## Finding the thickness of a film with (110) faces at which CaSe (rock salt) reaches a set electron affinity

Task: set the thickness of a film with (110) faces so that the electron affinity of CaSe (rock salt) is 2.08 eV, within 0.02 eV. Method: PBE0@PBE. Program: GPAW. The crystal structures were relaxed beforehand with r2SCAN, a different method. The available settings are 6.2, 8.3, 10.4 and 12.5 Å. No other setting can be run.

At 8.3 Å, the first run gives 1.80 eV. This is too low. The direction is not yet known, so a second run is made at 10.4 Å. It gives 1.75 eV. Wrong direction. Next run on the other side, at 6.2 Å: 2.09 eV. This lies within the tolerance. The search is complete after three runs.

Below is the full list of runs, in the order they were carried out.

```
thickness (Å),electron affinity (eV)
8.3,1.80
10.4,1.75
6.2,2.09
```